This search goes through 14 crystals that contain sulfur to find one with an effective hole mass of 0.499 mₑ, within 0.030 mₑ. Candidates are calculated one by one with PBEsol, using GPAW. The crystal structures were relaxed beforehand with a different method, PBE.

The table below lists the band gap for each candidate. These values come from earlier calculations.

```
candidate          band gap (eV)
Zr2HfTiS8 (P-4m2)            0.3
NaGaP2S7 (C2)                1.9
Be2TeS (P-4m2)               1.5
In2TeS (Fdd2)                0.9
VCu3Se3S (R3m)               0.8
ZrSn3S8 (R-3m)               0.6
MgCd3S4 (Amm2)               1.3
CaBe2CS (P3m1)               1.2
Zn3HgS4 (P3m1)               0.7
Tl3AsSeS2 (Cm)               1.0
MgZn3Te2S2 (P3m1)            0.4
MnCdS2 (Pmn2_1)              0.3
MgPb2SeS2 (P3m1)             0.5
BaTiSO2 (Pm)                 1.7
```

Among crystals that contain sulfur, a larger band gap mostly goes with a larger effective hole mass, as earlier results show. We use this to choose among the candidates.

First, NaGaP2S7 is calculated. The result is an effective hole mass of 2.652 mₑ. The value exceeds the target, so a crystal with a smaller band gap comes next. For Zr2HfTiS8, with 0.3 eV, the result is 0.273 mₑ. Linear estimate: a band gap of about 0.5 eV. Nearest candidate left: MgPb2SeS2, with 0.5 eV. Result: 0.212 mₑ. The result for MgPb2SeS2 moved away from the target, against the rule of thumb. So the band gap does not decide everything. The search continues. To raise the result, we choose a larger band gap. The candidate Zn3HgS4 (0.7 eV) gives 0.362 mₑ. Linear estimate from the last two results: band gap about 0.9 eV. The nearest remaining candidate, In2TeS at 0.9 eV, gives 0.517 mₑ. The value is within the tolerance. This crystal is therefore the one sought, and the search ends after five runs.